At which pressure does the volume per atom of YSc2Al2GaN6 (C2) come to 10.69 Å³, within 0.02 Å³? This question is answered here with PBE calculations in Quantum ESPRESSO 7.5. Only the settings 0, 2, 4 and 6 GPa were available for the runs.

A first run was made at 0 GPa and gave 10.94 Å³. It is known that pressure lowers the volume per atom. As the current value was too high, this pointed towards 4 GPa, and that run returned 10.69 Å³. This value is sufficiently close to the target, and so no further runs were needed.